Among 8 crystals of space group Cc that contain tin, I wanted one with a shear modulus of 42.1 GPa, to within 2.0 GPa. The shear modulus was calculated with PET-OMat-S in UPET for one candidate at a time.

For each candidate, the mean nearest-neighbour distance from earlier calculations is as follows.

```
candidate    mean nearest-neighbour distance (Å)
Si2Ge3Sn                                  2.4577
NbSnBi                                    2.9344
CdAg2SnTe3S                               2.6500
CdSnAsP                                   2.5905
ZnSnAsP                                   2.4621
WSnO5                                     1.9134
InAuSn3                                   2.9079
Ge2SnN4                                   1.8812
```

Earlier results for crystals of space group Cc that contain tin show that those with a larger mean nearest-neighbour distance mostly have a lower shear modulus. I used this to guide the choice. The first candidate is ZnSnAsP, and its shear modulus comes out as 33.4 GPa. Too low. I moved to Si2Ge3Sn, whose mean nearest-neighbour distance is smaller at 2.4577 Å, and got 42.0 GPa. That matches the target of 42.1 GPa within the tolerance, so this crystal is the one, found after two runs.